Our task is to find the biaxial strain in the (001) plane at which AlGa3Bi2As2 (Pm) has an in-plane stress of -1.501 GPa, within 0.200 GPa. We shall do this by running PBE calculations in GPAW. You cannot pick any setting you like, though. A run can be carried out at -2, -1, +1 and +2 % only.

Starting at +2 %, we obtain 1.875 GPa. At the moment the value is too high. It helps to recall that more stretching needs more tensile stress. Following this, we choose +1 %, and the result is 0.974 GPa.

The last two runs define a straight line, which crosses the target near -1.7 %. The closest setting on offer is -2 %. It gives -2.146 GPa. A straight line through the last two runs reaches the target at about -1.4 %. The nearest setting available is -1 %, which gives -1.035 GPa. So no available setting is close enough. The target of -1.501 GPa lies between the results of the neighbouring settings -2 % and -1 %, both outside the tolerance. We report -1 % as the closest, with -1.035 GPa, and note that a straight line between the two results reaches the target at about -1.4 %.